We want the transverse strain of TiNb3O8 (P2/m) at -0.3 %, within 0.1 %. Calculations with PBEsol in Quantum ESPRESSO 7.5 tell us which strain along [001] under uniaxial stress achieves this. We treat the settings as a discrete list: -1.5, -0.75, +0.75 and +1.5 %. A run at any value outside this list is not possible.

Our first setting is -0.75 %. It gives 0.3 %. The value so far is too high. Since a crystal that is stretched in one direction usually shrinks across it, we move to +0.75 %, which gives -0.3 %. We are now within the tolerance, so no further run is needed. The search takes two runs in total.